# Dependence of the electron affinity of InSe (single layer) on the strain along a shortest lattice vector under uniaxial stress

Calculations with vdW-DF-C09, performed in SIESTA, are used to find the strain along a shortest lattice vector under uniaxial stress at which InSe (single layer) has an electron affinity of 4.42 eV, allowing a deviation of 0.01 eV. All structures had first been relaxed using r2SCAN, and these calculations start from the relaxed geometries. Calculations are available only at the settings -0.8, 0, +0.8 and +1.6 %.

The initial run is made at 0 % and gives 4.35 eV. This is too low. A single run does not show which way the setting should move, so a second run is made at +0.8 %. It gives 4.38 eV. A straight line through the last two runs reaches the target at about +1.87 %. The nearest available setting is +1.6 %, which gives 4.42 eV. Since this value is within the tolerance of the target value, no further runs are needed.